## Finding the pressure for a target density in Al3Pt2 (P-3m1)

The goal is a density of 10.376 g/cm³ for Al3Pt2 (P-3m1), within 0.050 g/cm³. The setting varied is the pressure. Calculations use r2SCAN in the unnamed plane-wave code. Only the settings 0, 5, 10 and 20 GPa are available for runs.

A first calculation is made at 0 GPa. It returns 9.818 g/cm³.

The current value is too low. It is known that pressure raises the density. The search therefore moves to 10 GPa, which gives 10.349 g/cm³. The result is close enough to the target. The search finishes after two runs.